The task is to identify which of 15 crystals of four elements has a minimum direct gap of 2.24 eV, within 0.08 eV. The minimum direct gap is calculated with PBE0 in PySCF, one candidate at a time. The crystal structures used in these calculations had previously been relaxed with r2SCAN. As a basis for the selection, the table lists the previously known mean atomic mass of each candidate.

```
candidate   structure  mean atomic mass (u)
VCu3SeS3          R3m                    52
In4SbAsP2       P-42m                    90
LiAuH2S2           Pm                    45
Al4SbAsP2       P-42m                    46
K2PtI3Br         Amm2                   105
RbAuH2S2           Pm                    58
Ga4SbAsP2       P-42m                    67
AlGaCu2O4       P-3m1                    36
AlGaInN3         P3m1                    42
AlGaIn2Sb4      P-4m2                   102
AlIn3Sb2P2       Amm2                    85
Al2GaP2N         P3m1                    33
AlGaInSb3        P3m1                    96
AlGaInP3         P3m1                    51
SnPb2Te2Se      P-3m1                   145
```

Since earlier results for crystals of four elements show a smaller minimum direct gap mostly where the mean atomic mass is higher, the candidates are chosen with this in view.

AlGaCu2O4 is calculated first. Its minimum direct gap is 4.06 eV. Since the result is too high, the search moves to a higher mean atomic mass. The candidate AlGaInSb3, whose mean atomic mass is 96 u, gives 1.03 eV. According to a linear estimate based on the last two results, the target corresponds to a mean atomic mass of about 72 u. Ga4SbAsP2, at 67 u, is the closest candidate remaining and gives 1.57 eV. The value is below the target. A lower mean atomic mass is therefore sought, and LiAuH2S2 (45 u) is calculated next, giving 2.29 eV. Accordingly, this is the crystal sought, and the search is concluded.